## Screening antimony-doped crystals for a target maximum gap near the Fermi level

Calculations with HSE06 in the unnamed plane-wave code, done for one candidate at a time, are used to find which of 12 antimony-doped crystals has a maximum gap near the Fermi level of 5.57 eV, within 0.20 eV. For each candidate, earlier calculations provide the distance to the site's neighbours:

```
candidate    crystal structure                      defect  mean distance to neighbours (Å)
MgCd2Hg2Te5              I-4m2  Sb-doped, cell of 30 atoms                             2.74
Sn3Pb3Se5S                P3m1  Sb-doped, cell of 48 atoms                             2.92
Bi2S3O12                  C2/c  Sb-doped, cell of 34 atoms                             2.60
ZrO2                    Pca2_1  Sb-doped, cell of 48 atoms                             2.21
AgCSN                     Pnnm  Sb-doped, cell of 64 atoms                             2.11
Zn2PN3                  Cmc2_1  Sb-doped, cell of 36 atoms                             2.31
SnPb3Se4                Pmn2_1  Sb-doped, cell of 32 atoms                             3.02
Zn5Be2Se3S4                R3m  Sb-doped, cell of 42 atoms                             2.49
MgSe                  wurtzite  Sb-doped, cell of 48 atoms                             2.90
Cu2HgSiTe4               I-42m  Sb-doped, cell of 40 atoms                             2.84
CuCSN                      R3m  Sb-doped, cell of 32 atoms                             2.09
LaAsO4                  I4_1/a  Sb-doped, cell of 60 atoms                             1.87
```

Since earlier results for antimony-doped crystals show a smaller maximum gap near the Fermi level mostly where the distance to the site's neighbours is larger, the candidates are chosen with this in mind.

1. The first candidate is Sb-doped Cu2HgSiTe4, with a maximum gap near the Fermi level of 0.53 eV.
2. Too low. Moving to a smaller distance to the site's neighbours, the next choice is Sb-doped LaAsO4 (1.87 Å), which yields 5.66 eV.

With this crystal found, the search is complete after two runs.